**Finding a crystal with a chosen elastic constant C33 among crystals of four elements**

This section searches 10 crystals of four elements for one with an elastic constant C33 of 290 GPa. A deviation of 20 GPa is allowed. Each candidate is calculated separately with r2SCAN in the unnamed code. The table below lists the mean nearest-neighbour distance of each candidate. These values come from earlier calculations.

| candidate | structure | mean nearest-neighbour distance (Å) |
|---|---|---|
| Ga2InSbAs2 | P3m1 | 2.54 |
| CdHgTeSe | P3m1 | 2.72 |
| AlGaPN | P3m1 | 2.03 |
| Hf3Al2WC2 | P3m1 | 2.38 |
| Hf2NbCN2 | P3m1 | 2.23 |
| HfTiPb2O6 | P4mm | 2.04 |
| TaNb2VC4 | I-4m2 | 2.18 |
| MgZnHgO3 | P3m1 | 1.99 |
| Sc2Ga4FeGe2 | I4/mmm | 2.56 |
| MgCd3Se2S2 | P3m1 | 2.55 |

We use a trend to guide the search. For crystals of four elements, earlier results link a larger mean nearest-neighbour distance to a lower elastic constant C33 in most cases.

I started with Sc2Ga4FeGe2. The calculation gives 179 GPa.

The value lies below the target. A crystal with a smaller mean nearest-neighbour distance is therefore next. This is Hf3Al2WC2, at 2.38 Å. The result is 299 GPa.

The target of 290 GPa is met within the tolerance. The search over crystals took two runs.